The question here is at which share of Zr replaced by Hf the entropy at 298 K of ZrC (rock salt) reaches 18.5 J/(K·mol of atoms), within 0.2 J/(K·mol of atoms). Calculations with PBEsol in VASP are used to answer it. Only the settings 0, 25, 50, 75 and 100 % were available for the runs.

The first run, at 50 %, gives 17.9 J/(K·mol of atoms). Since the value is too low and one run alone cannot show the direction, a second run follows at 75 %, giving 18.6 J/(K·mol of atoms). The tolerance is satisfied at this point, which concludes the search.